### A screen of films with (100) faces for a chosen electron affinity

We sought, among 11 films with (100) faces, one with an electron affinity of 2.12 eV, within 0.20 eV. The electron affinity was calculated for one candidate at a time, using PW91 in SIESTA 5.4.2. Structural relaxation had been carried out beforehand with PBEsol. Below, the candidates are listed together with their band gap, taken from earlier calculations.

| candidate | crystal structure | film | band gap (eV) |
|---|---|---|---|
| CsRbSe(100) | P4/nmm | 11.5 Å | 1.9 |
| ZrO2(100) | P4_2/nmc | 5.4 Å | 2.6 |
| AlIn2N3(100) | Cmc2_1 | 15.3 Å | 1.0 |
| In2O3(100) | C2/m | 11.6 Å | 0.8 |
| HfSnO4(100) | Cmmm | 13.6 Å | 1.5 |
| YSc2InN4(100) | I-4m2 | 9.3 Å | 1.0 |
| VSnO4(100) | Cmmm | 6.5 Å | 0.5 |
| VZn2BAs4(100) | I-4 | 5.3 Å | 0.3 |
| Al2GaAs3(100) | Imm2 | 4.0 Å | 1.9 |
| Si3C(100) | Pmn2_1 | 6.7 Å | 0.2 |
| Si3GeSn2(100) | I-4m2 | 4.1 Å, H-capped | 1.5 |

The choice of the next candidate was based on earlier results for films with (100) faces, in which a larger band gap mostly accompanies a smaller electron affinity. The first candidate, YSc2InN4(100), gives an electron affinity of 2.48 eV. Next, HfSnO4(100) was chosen for its larger band gap of 1.5 eV, since the previous value was too high. It yields 6.04 eV. This step, to HfSnO4(100), went against the rule of thumb, indicating that the band gap alone does not decide. The search was continued. Being too high, the value calls for a larger band gap. For ZrO2(100), with 2.6 eV, the result is 2.06 eV. Accordingly, this is the crystal being sought, found after three runs.